The task: among 13 crystals that contain mercury, find one whose mean nearest-neighbour distance is 3.043 Å, within 0.020 Å. We run TPSS in VASP for one crystal at a time.

Each candidate comes with a known mean atomic mass, listed here:

| candidate | structure | mean atomic mass (u) |
|---|---|---|
| MgHgTeSe | R3m | 107.9 |
| CdHgTeS | R3m | 118.2 |
| ZnHgTeSe | R3m | 118.1 |
| Hg3Te2Se | Imm2 | 156.0 |
| Mg3HgSe2S2 | P3m1 | 61.9 |
| Zn3CdHg2O6 | Cm | 67.1 |
| Hg2Sn | antifluorite | 173.3 |
| Zn2HgSeS2 | P3m1 | 79.1 |
| MgHg2AsP | P3m1 | 106.3 |
| HgS | zinc blende | 116.3 |
| Cd2HgSeS2 | P3m1 | 94.8 |
| Hg2SeS | R-3m | 128.1 |
| RbHgBr3 | cubic perovskite | 105.2 |

Earlier results for crystals that contain mercury show that those with a higher mean atomic mass mostly have a larger mean nearest-neighbour distance. We use this to guide the choice.

We begin with Cd2HgSeS2 and get 2.603 Å.

The result is too low. We move to a higher mean atomic mass and take Hg3Te2Se (156.0 u). It gives 2.773 Å.

Too low. The next candidate should have a higher mean atomic mass. We choose Hg2Sn, whose mean atomic mass is 173.3 u, and get 3.027 Å.

So the search ends here, after three runs. This is the crystal we wanted.